This entry records a search among 9 films with (10-10) faces for an electron affinity of 3.50 eV, within 0.09 eV. I run r2SCAN+rVV10 in VASP for one candidate at a time. The geometries come from an earlier relaxation with PBEsol.

Below is the band gap of each candidate, taken from earlier calculations.

| candidate | crystal structure | film | band gap (eV) |
|---|---|---|---|
| SnC(10-10) | wurtzite | 15.4 Å, H-capped | 1.751 |
| InN(10-10) | wurtzite | 6.1 Å | 0.760 |
| Ge(10-10) | P6_3/mmc | 10.4 Å, H-capped | 0.944 |
| LiBr(10-10) | wurtzite | 3.6 Å | 6.086 |
| GaN(10-10) | wurtzite | 11.0 Å | 1.914 |
| SiC(10-10) | NiAs type | 5.0 Å | 0.252 |
| AlN(10-10) | wurtzite | 10.8 Å | 3.122 |
| MgO(10-10) | wurtzite | 14.3 Å | 3.444 |
| ScGaO3(10-10) | P6_3/mmc | 11.4 Å | 1.761 |

For films with (10-10) faces, earlier results suggest that the electron affinity is mostly smaller when the band gap is larger. I pick the next candidate with this in mind.

The first candidate is MgO(10-10), and its electron affinity comes out as 2.25 eV.

The value falls short, so the next candidate is SnC(10-10), with the smaller band gap of 1.751 eV. I get 2.85 eV.

The result is too low. Next is InN(10-10), whose band gap is smaller at 0.760 eV, and it gives 4.55 eV.

Too high, so I move to a larger band gap and pick Ge(10-10) (0.944 eV). The result is 3.51 eV.

This is the crystal I was looking for.